## Search over share of O replaced by N for a set lattice parameter a in YScSi2O7 (C2)

Calculations with PBEsol, run in VASP 6.6.1, are used to find the share of O replaced by N at which YScSi2O7 (C2) has a lattice parameter a of 6.644 Å to within 0.002 Å. The available settings are limited to 0, 4.76, 7.14 and 14.29 %.

At 0 %, the first result is 6.690 Å.

Too high at the first, end-of-range setting. That leaves settings on one side only. The next, 4.76 %, gives 6.672 Å.

A straight line through the last two runs reaches the target at about 12.2 %. The nearest available setting is 14.29 %, which gives 6.645 Å.

That meets the target of 6.644 Å within the tolerance, and the search stops after three runs.